### Picking a crystal from crystals that contain molybdenum by its formation energy

One of 11 crystals that contain molybdenum is wanted with a formation energy of −0.2988 eV/atom, within 0.0500 eV/atom. Candidates are calculated one at a time with LDA, using SIESTA 5.4.2. The following table gives the known mean atomic mass for every candidate.

```
candidate	mean atomic mass (u)
WMo (Fd-3m)	139.90
Ti2Mo2CN (I-4m2)	52.28
TaNbWMoAs8 (Cm)	96.09
AlRu2Mo (Heusler)	81.27
TaMoTe4 (P-6m2)	131.22
WMo (Cmmm)	139.90
Mo2Te3Se (Imm2)	108.95
Al5CuWMo (P4/mmm)	59.78
NbMoSi4 (P4/mmm)	50.20
WMoS4 (Cm)	68.01
Nb3MoS8 (R3m)	52.60
```

For crystals that contain molybdenum, previous calculations show that those with a higher mean atomic mass usually also have a higher formation energy, and the search makes use of this trend.

For NbMoSi4, the first crystal tried, the result is −0.5758 eV/atom. The result falls short, which calls for a crystal with a higher mean atomic mass. The choice falls on WMoS4, at 68.01 u, and the calculation gives −1.1537 eV/atom. Contrary to the rule of thumb, WMoS4 lands further from the target, a reminder that the mean atomic mass does not tell the whole story. The search continues from here. Being too low, the result points towards a higher mean atomic mass, so WMo (Fd-3m) is tried next. Its mean atomic mass is 139.90 u, and it yields −0.0048 eV/atom. Drawing a straight line through the two latest results suggests a mean atomic mass of roughly 121.50 u. The nearest remaining candidate is TaMoTe4, at 131.22 u, which yields −0.2412 eV/atom. That is too high, so the next candidate should have a lower mean atomic mass: Mo2Te3Se, with 108.95 u. It gives −0.3260 eV/atom. That falls inside the tolerance, so this is the crystal the search set out to find.